We looked for the strain along [0001] under uniaxial stress that brings the volume per atom of Si7SnC8 (P3m1) to 10.85 Å³, with a tolerance of 0.01 Å³, using MACE-MPA-0+D3(BJ) in MACE 0.3.16. Our choice was restricted to the settings we could actually run, which were -3, -2, -1 and 0 %.

At 0 %, the result is 11.00 Å³. Our current value is too high. From physics we expect that stretching a crystal usually gives it more volume. Following that, we chose -2 %, and it gave 10.85 Å³. This is close enough to 10.85 Å³, and we are done after two runs.